Which of 11 crystals that contain zinc has a minimum direct gap of 2.07 eV, within 0.10 eV? The minimum direct gap is calculated with PBE in VASP, one candidate at a time. Earlier calculations give the following values of volume per atom for the candidates.

| candidate | structure | volume per atom (Å³) |
|---|---|---|
| ZnS | P6_3mc | 20.19 |
| Zn5CdO6 | Cm | 13.11 |
| Mg5ZnO6 | Cmmm | 9.69 |
| Zn5SnSe3S3 | P3m1 | 23.82 |
| ZnWO4 | P2/c | 11.44 |
| ZnCdSe2 | I-42d | 26.50 |
| ZnCdF4 | I4_1/amd | 12.36 |
| KNaZn2F6 | Fm-3m | 13.75 |
| Mg3ZnSe4 | Cm | 26.10 |
| ZnBe10CdO12 | P1 | 8.11 |
| Ba2ZnHgO4 | P2 | 19.07 |

For crystals that contain zinc, earlier results suggest that a larger volume per atom usually comes with a smaller minimum direct gap, so the choice follows that trend.

For ZnWO4, chosen first, the result is 2.87 eV. The last value is too high. Choosing a larger volume per atom leads to KNaZn2F6, with a volume per atom of 13.75 Å³, which gives 3.43 eV. The result for KNaZn2F6 moved away from the target, contrary to the rule of thumb. The volume per atom is therefore not all that determines the result. The search continues. Since the value exceeds the target, we turn to a crystal with a larger volume per atom, ZnS (20.19 Å³). Its result is 2.05 eV. Its result lies within the tolerance, so this is the crystal that was looked for.